# Search over biaxial strain in the (010) plane for a wanted in-plane stress of ZrTiH2 (Pmmm)

Sought: the biaxial strain in the (010) plane at which ZrTiH2 (Pmmm) has an in-plane stress of 2.078 GPa, within 0.400 GPa. Calculations with PBE in ABINIT 10.8.3. Calculations can be run at -2, -1, +1 and +2 % and at no other settings.

At +2 % the value is 4.267 GPa. As more stretching needs more tensile stress, a value that is too high points to -1 %. That run gives -2.145 GPa. By a straight line through the last two runs, the target lies at about +1.0 %. Run at +1 %, the nearest available: 2.162 GPa. This meets the target: 2.162 GPa at +1 %, reached in three runs.